**Matching a target change in volume per atom within lead-doped crystals**

Which of 8 lead-doped crystals has a change in volume per atom of 0.5 %, within 0.1 %? I calculate the change in volume per atom one candidate at a time with r2SCAN+rVV10+SOC in the unnamed plane-wave code. For each candidate, the distance to the site's neighbours is already known from earlier calculations:

| candidate | crystal structure | defect | mean distance to neighbours (Å) |
|---|---|---|---|
| Ti3AlC | Pm-3m | Pb-doped, cell of 40 atoms | 3.0053 |
| GaAgO2 | R-3m | Pb-doped, cell of 52 atoms | 2.1950 |
| SnSe | rock salt | Pb-doped, cell of 32 atoms | 3.0314 |
| SnO | P4/nmm | Pb-doped, cell of 32 atoms | 2.3580 |
| Bi3Te2S | P-3m1 | Pb-doped, cell of 36 atoms | 3.1901 |
| PtN2 | Pa-3 | Pb-doped, cell of 48 atoms | 2.2123 |
| Al3Rh2Ru | P4/mmm | Pb-doped, cell of 24 atoms | 2.6629 |
| AlAgS2 | P3m1 | Pb-doped, cell of 36 atoms | 2.9400 |

I rely on a trend from earlier results for lead-doped crystals: those whose distance to the site's neighbours is larger mostly have a change in volume per atom that is smaller.

The search begins with Pb-doped PtN2, with a change in volume per atom of 2.0 %. That is too high, so I turn to a crystal with a larger distance to the site's neighbours: Pb-doped AlAgS2, at 2.9400 Å. It gives 2.5 %. Contrary to the rule of thumb, the result for Pb-doped AlAgS2 drifted away from the target. The distance to the site's neighbours is not the only factor. To lower the result, a candidate with a larger distance to the site's neighbours is needed. Pb-doped SnSe, at 3.0314 Å, gives 0.5 %. This meets the target: Pb-doped SnSe, with 0.5 %. I needed three runs.